### Finding the right biaxial strain in the (100) plane for a chosen minimum direct gap in MgGeP2 (I-42d)

Calculations with HSE06, run in the unnamed plane-wave code, are used here to find the biaxial strain in the (100) plane that brings the minimum direct gap of MgGeP2 (I-42d) to 2.08 eV within 0.02 eV. The search is confined to -2, -1, 0, +1 and +2 %, as these are the only settings at which runs can be made.

Starting at 0 %, the calculation gives 2.11 eV. Too high, then. To learn which way the value moves, a second calculation at −1 % follows, and it yields 2.03 eV. The two neighbouring settings −1 % and 0 % straddle the target of 2.08 eV, but neither result is close enough to count. The smaller miss belongs to 0 %, with 2.11 eV. Joining the two results with a straight line puts the target at about −0.4 %.